The question is which of 10 crystals of four elements has an effective electron mass of 0.466 mₑ, within 0.020 mₑ. The effective electron mass is calculated for one candidate at a time, with PBE+D3(BJ) in the unnamed code. We already have the minimum direct gap of each candidate from earlier calculations. The values are as follows.

```
candidate           minimum direct gap (eV)
Bi2TeSeS (R3m)                         0.81
WMoTe2Se2 (P3m1)                       1.18
Sb2PI2Cl (Pmc2_1)                      0.70
Al8Te2Se3S3 (P3m1)                     1.29
Ga8Te2Se3S3 (P3m1)                     0.55
In8TeSe6S (R3m)                        0.34
LiH3Se3C (Pna2_1)                      1.93
ZnPbTeSe (R3m)                         1.18
Sc2Bi2Te3Se3 (Cm)                      0.41
ZrHf3Se3S5 (Cm)                        0.49
```

Earlier results for crystals of four elements show a pattern. Those with a larger minimum direct gap mostly have a larger effective electron mass. This guides our choice among them.

1. The first candidate is Al8Te2Se3S3. Its effective electron mass comes out at 0.613 mₑ.
2. The result is too high. The search moves to a smaller minimum direct gap. The next candidate is WMoTe2Se2, at 1.18 eV. It yields 0.460 mₑ.

The value meets the target of 0.466 mₑ. The search ends with this crystal.